Sought: the biaxial strain in the (110) plane that gives SiO2 (rutile) a band gap of 4.19 eV, within 0.05 eV. All runs were made with PBE in GPAW. The crystal structures had been relaxed with PBEsol before these calculations. No settings other than 0, +1, +2 and +3 % were considered in the calculations.

A first run is made at 0 %. It gives 5.15 eV. A value that was too high was obtained in the first run, which used one of the two extreme settings. The remaining candidates all lay on one side, and +1 % was taken next. The result was 4.83 eV. By a linear estimate from the last two runs, the target lies at about +3.0 %. The run is made at the nearest available setting, +3 %, and gives 4.20 eV. The deviation from the target is within the tolerance. The search was therefore closed.